At which biaxial strain in the (0001) plane does the volume per atom of CoNiCu2 (P3m1) reach 11.15 Å³, within 0.02 Å³? I answer this with PET-OMat-S calculations in UPET 0.3.1. In this workflow I am limited to the settings -3, -2, -1 and 0 %.

Starting at 0 %, I get 11.30 Å³. So far the result has been too high. Stretching a crystal usually gives it more volume, which is why I chose -2 % for the next run. The result was 11.00 Å³. A straight line through the last two runs reaches the target at about -1.0 %. The nearest available setting is -1 %, which gives 11.15 Å³. That is within the tolerance, so the search stops here.